Goal: find the pressure that brings the mean nearest-neighbour distance of Sr2TiSnO6 (P4/mmm) to 2.102 Å, give or take 0.001 Å. Method: vdW-DF-C09, code: SIESTA. Runs are possible only at 0, 2, 4 and 8 GPa.

We start at 0 GPa and get 2.130 Å. The value so far is too high. Since pressure usually brings the atoms closer together, the next setting to try is 2 GPa, which gives 2.122 Å. The linear estimate from the two latest results is about 7.0 GPa. At 8 GPa, the nearest available setting, the result is 2.101 Å. That is within the tolerance, so the search ends here.